The aim here is to find the biaxial strain in its plane at which Ga5InTe5Se (single layer) has a band gap of 1.30 eV, to within 0.01 eV. The runs were done with RPBE in GPAW 26.7.0. Structures were relaxed with PBE first, and the properties were then calculated on those fixed structures with a different method. Bear in mind that we can only look at 0, +0.75, +1.5 and +2.25 %, since those are the settings for which runs can be done here.

At 0 %, the starting point, the result is 1.37 eV.
The first run sat at one end of the available settings and its value came out too high. That leaves only the settings on one side, so the next run uses +0.75 %, which gives 1.33 eV.
From the last two runs, a linear estimate places the target at about +1.31 %. At +1.5 %, the closest available setting, the result is 1.30 eV.
That is close enough to the target of 1.30 eV, and the search ends.

The runs described in this entry are summarised below, in the order in which they were run.

```
strain (%),band gap (eV)
0,1.37
0.75,1.33
1.5,1.30
```